The aim is to find the biaxial strain in the (0001) plane that brings the mean nearest-neighbour distance of Ca4PdO6 (R-3c) to 2.1495 Å within 0.0010 Å, using PET-MAD-S 1.6 calculations performed in UPET 0.3.1. The available runs are restricted to the settings -3.6, -2.4, -1.2 and 0 %.

The initial run is made at -1.2 % and gives 2.1516 Å. It is known that stretching a crystal usually moves its atoms apart. With the present value too high, the appropriate next setting is -2.4 %, and it gives 2.1465 Å. No available setting reproduces the target of 2.1495 Å within the tolerance. It lies between the results for the neighbouring settings -2.4 % and -1.2 %, of which -1.2 % is closer, with 2.1516 Å. Linear interpolation between the two gives about -1.7 %.